The aim is to find the biaxial strain in the (0001) plane at which Te (P3_221) has a volume per atom of 32.450 Å³, within 0.030 Å³. Method: PBE+D3(BJ) in VASP 6.6.1. The search is limited to -0.5, 0, +0.5 and +1 %, as runs at other settings are not possible.

Starting at 0 % gives 32.055 Å³. So far the result is too low. Because stretching a crystal usually gives it more volume, the search moves to +0.5 %, which gives 32.235 Å³.

A linear estimate from the last two runs puts the target near +1.10 %. The closest setting, +1 %, gives 32.431 Å³. Close enough to the target. Search finished after three runs.

The runs, in the order in which they were carried out, are as follows.

| strain (%) | volume per atom (Å³) |
|---|---|
| 0 | 32.055 |
| 0.5 | 32.235 |
| 1 | 32.431 |